## A search among crystals that contain gallium for a chosen mean nearest-neighbour distance

Using rev-vdW-DF2 in VASP, we calculate the mean nearest-neighbour distance of 11 crystals that contain gallium one by one until a value of 2.631 Å, within 0.040 Å, is found. The known values of the mean atomic mass for all candidates are collected in the table below.

| candidate | structure | mean atomic mass (u) |
|---|---|---|
| GaIn3S4 | P3m1 | 67.8 |
| ScGaB2N4 | P3m1 | 24.0 |
| YGa4InN6 | P3m1 | 47.2 |
| Ga2PI | R3m | 74.3 |
| GaAuH4 | Cmmm | 45.1 |
| YGa2B3As6 | P3m1 | 59.2 |
| Ga2PBr | P-6m2 | 62.6 |
| GaCuTeSe | I4mm | 85.0 |
| GaGeSbTe4 | R3m | 110.6 |
| Ga2GeSe4 | R-3m | 75.4 |
| GaInTeSe2 | P3m1 | 94.0 |

For crystals that contain gallium, earlier results indicate that the mean nearest-neighbour distance is mostly larger where the mean atomic mass is higher. The choice of candidates follows this trend.

Starting with Ga2PBr, we obtain a mean nearest-neighbour distance of 2.537 Å.

The result lies below the target, and we therefore turn to a crystal with a higher mean atomic mass: GaIn3S4, whose mean atomic mass is 67.8 u. It gives 2.499 Å.

Here the rule of thumb fails, since GaIn3S4 lies further from the target than before. Other factors besides the mean atomic mass play a part, and the search continues. We are below the target, so a crystal with a higher mean atomic mass comes next. For Ga2GeSe4, with 75.4 u, the value is 2.615 Å.

This value lies within the tolerance of the target, so this crystal is the one we were looking for.